Searching crystals that contain selenium for a chosen band gap

Which of 10 crystals that contain selenium gives a band gap of 0.687 eV? We accept results within 0.070 eV. Calculations use PBEsol+D3(BJ) in GPAW, one candidate at a time. The geometries come from an earlier relaxation with r2SCAN+D3(BJ). The mean atomic mass is already known for every candidate. It is listed below.

```
candidate    structure  mean atomic mass (u)
Bi3Sb3Se4S2       P3m1                 114.4
GaSbTeSe2         P3m1                  95.4
Sn2SeS3           P3m1                  68.8
H2SeO3              P1                  21.5
GaAuSeS             Cm                  94.4
SiSe2             Ibam                  62.0
Sb2Se3            Pnma                  96.1
InSe               R3m                  96.9
Ga2TeSe          P-6m2                  86.5
AlSe              C2/m                  53.0
```

For crystals that contain selenium, earlier results link mean atomic mass and band gap. As the mean atomic mass rises, the band gap usually falls. The choice follows that link.

The search begins with AlSe, which gives 1.128 eV.

Too high. We move to a higher mean atomic mass and try SiSe2 (62.0 u). The result is 1.646 eV.

The rule of thumb fails for SiSe2. Its result moved away from the target, so the mean atomic mass is not the whole story. Since the value is too high, we look for a higher mean atomic mass. Ga2TeSe has 86.5 u. It gives 0.187 eV.

A straight line through the last two results puts the target at a mean atomic mass of about 78.1 u. Of the remaining candidates, Sn2SeS3 comes nearest (68.8 u). It gives 0.653 eV.

This crystal matches the target within the tolerance. The search is done.